# HfPtSe4 (P2/m): adjusting pressure to reach a given change in volume per atom

At what pressure does the change in volume per atom of HfPtSe4 (P2/m) reach −4.488 %, within 0.400 %? We answer this with PBE+D3(BJ) calculations in GPAW 26.7.0. Only 2, 4, 6 and 8 GPa can be used as settings for the runs.

A first calculation at 8 GPa yields −13.203 %. The opening run used the end setting and fell short. Only one side of the range is left to try, so the next run uses 6 GPa, giving −10.583 %.

A straight line through the last two runs reaches the target at about 1.3 GPa. The nearest available setting is 2 GPa, which gives −4.750 %. That is within the tolerance of the target, so the search stops here.